This section searches 12 crystals that contain zinc for a band gap of 2.5 eV, within 0.1 eV. Calculations are done individually with CP2K, using PBE+D3(BJ). Structures were taken from a prior relaxation with PBEsol.

The following table lists the candidates with their mean atomic masses, which are known beforehand.

```
candidate     structure  mean atomic mass (u)
ZnTe           wurtzite                    96
Zn5Te2S3             C2                    68
Zn3Cd2HgSe6        P3m1                    91
La2ZnPbO6        P4/mmm                    65
CdZnS2               Pm                    60
ZnCO3              R-3c                    25
ZnCd7Se8           P3m1                    93
Zn2Al2GaInO8       C2/m                    36
Zn2Cd2TeSe2S         P3                    84
MgZn3O4              Cm                    36
ZnCd2S3            P3m1                    64
ZnSnO3              R-3                    46
```

Earlier results show that band gaps of crystals that contain zinc mostly fall as their mean atomic masses rise. The choice of candidates follows this.

La2ZnPbO6 is calculated first and gives 0.0 eV. The result falls short of the target. The next candidate has a lower mean atomic mass: ZnCO3 (25 u), which gives 3.7 eV. Above target. Next is CdZnS2, with a higher mean atomic mass (60 u). Result: 1.4 eV. A straight line through the last two results puts the target at a mean atomic mass of about 43 u. Of the remaining candidates, ZnSnO3 comes nearest (46 u), and it gives 1.5 eV. Below target. Next is Zn2Al2GaInO8, with a lower mean atomic mass (36 u). Result: 2.5 eV. This meets the target of 2.5 eV, so the search ends with this crystal after five runs.